The aim is to identify, among 11 crystals of space group Cm, one with a mean nearest-neighbour distance of 2.68 Å within 0.03 Å, and to this end the candidates are calculated one at a time with r2SCAN in VASP 6.6.1.

The mean atomic mass of each candidate is already known and is listed in the table below.

| candidate | mean atomic mass (u) |
|---|---|
| TaNb3N4 | 64 |
| Si2Sn | 58 |
| In4Ni5Sn | 87 |
| AlGa3P2N2 | 41 |
| InPtRuSb | 133 |
| Cd4TeSe3 | 102 |
| Ga2In4As5P | 84 |
| Sc2TiGeO7 | 29 |
| Zn4TeSe2S | 72 |
| In6AsP5 | 77 |
| Ta3NbO10 | 57 |

Previous results for crystals of space group Cm suggest a common trend: where the mean atomic mass is higher, the mean nearest-neighbour distance is mostly larger as well, and the search draws on this.

The first candidate is Sc2TiGeO7, and its mean nearest-neighbour distance is calculated to be 1.84 Å.

The result is too low, so a candidate with a higher mean atomic mass is needed, and Cd4TeSe3, at 102 u, gives 2.68 Å.

The search therefore ends with this crystal, which matches the target of 2.68 Å after two runs.